Can one of 13 crystals that contain indium reach an estimated Vickers hardness of 5.24 GPa? A match within 0.10 GPa counts. We test candidates one after another with PET-OMat-S, run in UPET 0.3.1. Earlier calculations supply one number per candidate: its formation energy. The table gives these numbers.

| candidate | structure | formation energy (eV/atom) |
|---|---|---|
| Al3InSb3As | R3m | −0.18 |
| GaIn2Sb3 | Imm2 | −0.11 |
| Al2InAsP2 | Imm2 | −0.46 |
| Al3GaIn2Sb5As | Cm | −0.15 |
| In4SbP3 | Cm | −0.17 |
| In5As4P | R3m | −0.23 |
| In6Sb3As2P | P3m1 | −0.14 |
| Al2GaInSb2As2 | Pm | −0.22 |
| GaIn5N6 | P31m | −0.05 |
| AlGa2InSb4 | Pmm2 | −0.12 |
| Al3InSbAsP2 | Pmm2 | −0.36 |
| In4AsP3 | P-43m | −0.23 |
| AlGa2In2P5 | R3m | −0.36 |

Earlier results give a useful hint, at least for crystals that contain indium. The formation energies and estimated Vickers hardnesses mostly move in opposite directions. So a candidate with a higher formation energy likely has a lower estimated Vickers hardness.

1. First up is Al2InAsP2, with an estimated Vickers hardness of 5.76 GPa.
2. Too high. Al3InSbAsP2 has a higher formation energy, namely −0.36 eV/atom, so it comes next. It gives 5.17 GPa.

That matches the target of 5.24 GPa. The search ends here, after two runs.